**Tuning the density of states near the Fermi level of MoSe2 (P6_3/mmc) through the share of Mo replaced by Ta**

We searched for the share of Mo replaced by Ta that gave MoSe2 (P6_3/mmc) a density of states near the Fermi level of 0.613 states/eV per atom, within 0.020 states/eV per atom. The calculations used rev-vdW-DF2 in VASP 6.6.1. The answer had to come from runs at 25, 50, 75 and 100 %. Those were the only settings allowed.

We started at 100 %. The result was 0.665 states/eV per atom. The first run had used the setting at one end of the range. Its result was too high. Only settings on one side were left. The next was 75 %. It gave 0.613 states/eV per atom. This lay within the tolerance of the target, so we stopped.